The target was a maximum zone-centre phonon frequency without LO shift of 605 cm⁻¹, within 20 cm⁻¹. The candidates were 11 crystals with the zinc-blende structure. I calculated one at a time, with GFN1-xTB in tblite.

Here are the candidates with their known mean atomic masses:

```json
[
  {"candidate": "GeSn", "mean atomic mass (u)": 95.7},
  {"candidate": "CuCl", "mean atomic mass (u)": 49.5},
  {"candidate": "AlAs", "mean atomic mass (u)": 51.0},
  {"candidate": "BAs", "mean atomic mass (u)": 42.9},
  {"candidate": "GeC", "mean atomic mass (u)": 42.3},
  {"candidate": "InAs", "mean atomic mass (u)": 94.9},
  {"candidate": "BeSe", "mean atomic mass (u)": 44.0},
  {"candidate": "GaAs", "mean atomic mass (u)": 72.3},
  {"candidate": "CuBr", "mean atomic mass (u)": 71.7},
  {"candidate": "InP", "mean atomic mass (u)": 72.9},
  {"candidate": "BP", "mean atomic mass (u)": 20.9}
]
```

Earlier results for crystals with the zinc-blende structure show that those with a higher mean atomic mass mostly have a lower maximum zone-centre phonon frequency without LO shift. I used that to pick the next candidate.

The first run was for BeSe. It gave a maximum zone-centre phonon frequency without LO shift of 553 cm⁻¹.

That falls short. A crystal with a lower mean atomic mass should help, so I ran GeC, whose mean atomic mass is 42.3 u. It gave 600 cm⁻¹.

This one fits, so I stopped here.